We look for a crystal with a Debye temperature of 487.75 K, allowing 20.00 K. There are 11 candidates, all crystals of three elements. The calculations use SevenNet-l3i5 in SevenNet, one candidate at a time. Earlier calculations provide the mean nearest-neighbour distance. The table shows it for each candidate.

```
candidate  structure  mean nearest-neighbour distance (Å)
MgZn4O5         R-3m                                2.155
Mg6ZnO7         C2/m                                2.123
Rb2WCl6        Fm-3m                                2.673
ZrHf4O10        C2/m                                2.191
Cr2CoPb      Heusler                                2.706
CdCuO2         P-4m2                                2.047
Pb3SeS2       I4/mmm                                2.992
CaAl2C2        P-3m1                                2.188
Hf3Mo3Sn2        R32                                2.737
VAl3N          Pm-3m                                2.171
Al2CuSe4      spinel                                2.457
```

For crystals of three elements, those with a larger mean nearest-neighbour distance mostly have a lower Debye temperature. This guides the choice. Hf3Mo3Sn2 is calculated first. Its Debye temperature is 249.85 K. The value is too low. A smaller mean nearest-neighbour distance should help, so we try Al2CuSe4 (2.457 Å). It gives 251.28 K. Too low. Next is Mg6ZnO7, whose mean nearest-neighbour distance is smaller (2.123 Å). The result is 748.25 K. From the last two results, a straight line points to a mean nearest-neighbour distance near 2.298 Å. ZrHf4O10 is nearest among the rest, at 2.191 Å. It gives 495.96 K. This crystal matches the target. The search ends.